I want to find which of the 11 crystals of space group P4/nmm reaches a minimum direct gap of 3.32 eV, within 0.10 eV. To answer this I calculate one candidate at a time with GLLB-SC in GPAW. I did not relax the structures in this step. They had been relaxed with rev-vdW-DF2 beforehand. For each candidate I already have the mean atomic mass:

```
candidate  mean atomic mass (u)
SrGeCl4                      50
PbIF                        118
CaSnCl4                      50
CdSnO2                       66
SrO                          52
BiIO                        117
BaGeCl4                      59
BaSnF4                       55
LiHO                          8
PbO                         112
CaPbCl4                      65
```

Earlier results for crystals of space group P4/nmm show that those with a higher mean atomic mass mostly have a smaller minimum direct gap. This relation guides the choice among the candidates. For CaPbCl4, the first candidate, I get 5.80 eV. The value lies above the target, which points to a higher mean atomic mass. The next candidate is PbO, with 112 u, and it yields 3.77 eV. Since the result is above the target, I picked a crystal with a higher mean atomic mass: PbIF, at 118 u. It gives 3.41 eV. That matches the target of 3.32 eV, and the search ends after three runs.